Which of 12 crystals that contain sulfur has an effective electron mass of 0.333 mₑ, to within 0.030 mₑ? The effective electron mass is obtained candidate by candidate from rev-vdW-DF2 calculations in VASP 6.6.1.

Earlier calculations give the band gap of each candidate, as listed in the following table.

| candidate | structure | band gap (eV) |
|---|---|---|
| GeS | Cmcm | 0.4 |
| PbS | rock salt | 0.4 |
| BaPbC2S2N2Cl2 | Pm | 2.8 |
| Pb2SeS | P4/nmm | 0.3 |
| WMoS4 | Pmma | 0.8 |
| Sb2S3 | C2/m | 0.8 |
| CdPbSeS | R3m | 0.7 |
| ZrSeS | P2/m | 0.3 |
| SBr | Aea2 | 1.6 |
| InGe2SbS5 | P3m1 | 0.7 |
| RuS2 | Pa-3 | 0.5 |
| SbAsS2I2 | P2_1/m | 1.3 |

The choice of candidates rests on a trend seen in earlier results for crystals that contain sulfur, where a larger band gap mostly comes with a larger effective electron mass.

For the first candidate, Pb2SeS, the calculation gives 0.132 mₑ. A result below the target calls for a crystal with a larger band gap. The next candidate, RuS2 (0.5 eV), gives 0.348 mₑ. RuS2 meets the target with 0.348 mₑ, after two runs.